## Finding the share of W replaced by Nb that gives WSe2 (sheet) a chosen maximum gap near the Fermi level

Using PBEsol in VASP, we search for the share of W replaced by Nb at which the maximum gap near the Fermi level of WSe2 (sheet) comes to 1.404 eV, allowing a deviation of 0.007 eV. The geometries rest on r2SCAN, with which we relax each crystal before the calculations reported here. The calculations cover only the settings 0, 8.33, 14.29 and 25 %.

The first run, at 0 %, gives 1.517 eV. An extreme setting starts the search, and its result exceeds the target. This leaves candidates on one side only. Among them, 8.33 % comes next and gives 1.452 eV. A linear estimate from the last two runs places the target near 14.5 %. We run at 14.29 %, the closest available setting, and obtain 1.405 eV. Here the result reaches the target of 1.404 eV within the tolerance, and the search ends.